Here 14 crystals of three elements are screened for a minimum direct gap of 1.785 eV, within 0.200 eV. The minimum direct gap of each candidate is computed separately with mBJ in VASP 6.6.1. The geometries used here come from an earlier relaxation with PBEsol. The table below gives the known mean atomic mass for every candidate.

| candidate | structure | mean atomic mass (u) |
|---|---|---|
| HfSiO4 | Pmmm | 45.10 |
| SrZn2As2 | P-3m1 | 73.64 |
| LiNO3 | R-3c | 13.79 |
| YAlO3 | R-3 | 32.78 |
| Mg2AsI | P3m1 | 62.61 |
| Ca2BeN2 | I4/mmm | 23.44 |
| ScGaN2 | Pna2_1 | 35.67 |
| GaAlSb2 | P-4m2 | 85.06 |
| Si14GePb | P-42m | 42.06 |
| Al4SbAs3 | R3m | 56.81 |
| BaTiO3 | Amm2 | 46.64 |
| Au2BiS3 | P2_1/c | 116.52 |
| SrGa2O4 | Cc | 41.58 |
| GaInO3 | R3c | 46.51 |

Among crystals of three elements, a higher mean atomic mass mostly goes with a smaller minimum direct gap, as earlier results show. The search uses this to choose the next candidate.

1. Beginning with HfSiO4, the calculated minimum direct gap is 3.607 eV.
2. Since the result lies above the target, a crystal with a higher mean atomic mass is taken next: SrZn2As2, at 73.64 u, which gives 1.319 eV.
3. A straight line through the last two points indicates a mean atomic mass of about 67.83 u, and Mg2AsI, whose mean atomic mass of 62.61 u is the nearest among the rest, returns 1.696 eV.

The result meets the target of 1.785 eV within the tolerance. This crystal is the one sought, and the search ends after three runs.